We want to find the biaxial strain in its plane that brings the minimum direct gap of Sb4Se3S3 (single layer) to 1.074 eV, within 0.008 eV. The minimum direct gap is calculated with PBE, using VASP. Only the settings -1, 0, +1 and +2 % can be used for the calculations.

The first run, at 0 %, gives 1.202 eV. Since the result is too high and the direction is not known from a single run, we try +2 %. This gives 1.076 eV. This meets the tolerance, and no further runs are needed.